**Finding a target formation energy among crystals that contain sulfur**

Candidates are 13 crystals that contain sulfur. Want formation energy at -0.699 eV/atom, within 0.030 eV/atom. PBE+rVV10L in VASP 6.6.1, one at a time. Mean atomic mass is already known for every candidate. Listed below.

| candidate | structure | mean atomic mass (u) |
|---|---|---|
| Ti2SeS3 | P3m1 | 45 |
| WSeS | P-3m1 | 98 |
| ReTeS | P6_3mc | 115 |
| Bi2SbS3 | P3m1 | 106 |
| Re2SeS3 | P3m1 | 91 |
| W2SeS3 | P3m1 | 90 |
| TiSn2S6 | P-3m1 | 53 |
| Mo2SeS3 | P3m1 | 61 |
| TiCu4S4 | I-42m | 48 |
| WMoS4 | P-6m2 | 68 |
| ZrWS4 | P-6m2 | 67 |
| Li2TiCu2S4 | Cm | 35 |
| ReWS4 | P-6m2 | 83 |

We pick using a trend seen before in crystals that contain sulfur. Those with a higher mean atomic mass mostly have a higher formation energy. The trend is not assumed beyond crystals that contain sulfur.

Started with ZrWS4. Got -1.073 eV/atom.

This is below the target, so a crystal with a higher mean atomic mass is next: WSeS, with 98 u. It gives -0.709 eV/atom.

This crystal is the one we wanted. Search done after two runs.